## Which of the crystals that contain silicon has the wanted maximum zone-centre phonon frequency without LO shift

Which of 16 crystals that contain silicon has a maximum zone-centre phonon frequency without LO shift of 290.88 cm⁻¹, within 30.00 cm⁻¹? We answer this by calculating the maximum zone-centre phonon frequency without LO shift with PET-OMAD-S in UPET, one candidate after the other.

For every candidate, the mean atomic mass is known beforehand and given below.

```
candidate        structure  mean atomic mass (u)
HfSi                  Pnma                   103
Si9C                    Cm                    26
Sc2ZnCuSi4           P-4m2                    41
SiGe5Pb4              Imm2                   122
HfPdRuSi2            I-4m2                    88
V3WSi2                Fmm2                    65
TiTaSi2               Cmmm                    71
SiGe5                I-4m2                    65
HfTi2WSi4               Pm                    71
Si3SnC4                 Cm                    31
SiTeH2              P4/mmm                    39
Cd4Si2GeSnN8            P1                    51
HfW3Si8               Cmmm                    80
Li6CrSiO8               Pm                    16
RuMoSi        half-Heusler                    75
ZrNbSiGe              Pmm2                    71
```

Among crystals that contain silicon, a higher mean atomic mass has mostly gone with a lower maximum zone-centre phonon frequency without LO shift in earlier results, and the search uses this to choose the next candidate.

1. For the first candidate, Sc2ZnCuSi4, the calculation gives 366.19 cm⁻¹.
2. Too high, so we choose a higher mean atomic mass. The next candidate is Cd4Si2GeSnN8 (51 u), which gives 848.19 cm⁻¹.
3. The result for Cd4Si2GeSnN8 moved away from the target, against the rule of thumb, so the mean atomic mass is not all that counts. The search goes on. Since the value is too high, we pick HfSi, whose mean atomic mass is higher at 103 u. The calculation gives 394.85 cm⁻¹.
4. The linear estimate from the last two results is a mean atomic mass of about 115 u. We take SiGe5Pb4, the nearest candidate left with 122 u, and obtain 308.34 cm⁻¹.

That settles it after four runs: this crystal is the one we were looking for.